### Biaxial strain in the (100) plane as a route to a target minimum direct gap in Si5GeN8 (Pm)

Calculations with PBE in SIESTA are used to find at which biaxial strain in the (100) plane the minimum direct gap of Si5GeN8 (Pm) comes to 4.36 eV, within 0.02 eV. Before these calculations, the structures were relaxed with another method, PBEsol. Runs could be performed at -3.6, -2.4, -1.2 and 0 % and at no other settings.

To begin with, a run at 0 % gives 4.21 eV. With the first run placed at the extreme end of the range and its result too low, the search could only move in one direction. -1.2 % was therefore tried next, giving 4.37 eV. The result falls within the tolerance, which concluded the search. Between the runs, interpolation gives about -1.13 % as the point where 4.36 eV is reached exactly.